This search covers 14 films that contain indium. It looks for a surface energy of 0.36 J/m², within 0.07 J/m². Each run is a PBE calculation in the unnamed plane-wave code for a single candidate. The mean nearest-neighbour distance of each candidate is known from earlier calculations. The values are listed below.

| candidate | crystal structure | film | mean nearest-neighbour distance (Å) |
|---|---|---|---|
| In3Ni2(0001) | P-3m1 | 10.7 Å | 2.6633 |
| Al3In3Sb2AsP3(10-10) | P31m | 12.6 Å | 2.5059 |
| Al3InSb2P2(010) | Cm | 10.6 Å | 2.4666 |
| InB3Sb2P2(11-20) | R3m | 7.4 Å | 2.1190 |
| Ga3InSb4(11-20) | R3m | 11.2 Å | 2.7007 |
| GaInAs2(11-20) | P3m1 | 8.4 Å | 2.5165 |
| Al5InN6(10-10) | P31m | 4.8 Å | 1.8517 |
| Hf2InC(10-10) | P6_3/mmc | 8.6 Å | 2.4458 |
| In4CuAg(100) | I422 | 6.9 Å | 2.7938 |
| In2Au(110) | antifluorite | 11.8 Å | 2.8761 |
| InAs(110) | zinc blende | 10.9 Å | 2.6632 |
| AlGaIn2P4(11-20) | P3m1 | 6.1 Å | 2.4245 |
| ScInN2(110) | P4/mmm | 4.6 Å | 2.1999 |
| Ca2InN(001) | Cmcm | 5.0 Å | 2.4817 |

For films that contain indium, earlier results link the mean nearest-neighbour distance to the surface energy. A larger mean nearest-neighbour distance mostly means a lower surface energy. Candidates are chosen accordingly.

First, Ca2InN(001) is tried. Its surface energy is 0.54 J/m². Since the value is too high, GaInAs2(11-20) follows. Its mean nearest-neighbour distance of 2.5165 Å is larger. The calculation gives 0.38 J/m². This is the crystal looked for. The search concludes.